The task is to find, among 12 crystals that contain germanium, one with a minimum direct gap of 0.665 eV within 0.060 eV. Candidates are calculated one after another using HSE06@PBE in GPAW. Before these calculations, all structures were relaxed using rev-vdW-DF2.

The table below lists the mean atomic mass of each candidate, which is already known.

```
candidate   structure  mean atomic mass (u)
GeBi2Sb2S7       P3m1                    80
GeSnPI         Pmn2_1                    87
Ge4TeSeS2          Cm                    70
MgGeSn2O4          Cm                    50
GeTe             Cmcm                   100
GeSnS2         Cmc2_1                    64
ZnGe2O3          P4mm                    43
GeSnS4          P-3m1                    53
Ge4Te3S            Pm                    88
GeSnTeSe          R3m                    99
Ge3SnSe2S2       Imm2                    70
GeC             P-6m2                    42
```

Earlier results for crystals that contain germanium show that those with a higher mean atomic mass mostly have a smaller minimum direct gap, and we use this to guide the choice.

First, GeSnTeSe is calculated, giving a minimum direct gap of 0.493 eV. Since the value is too low, we try Ge4Te3S, whose mean atomic mass is lower at 88 u. The result is 0.679 eV. Ge4Te3S meets the target with 0.679 eV, after two runs.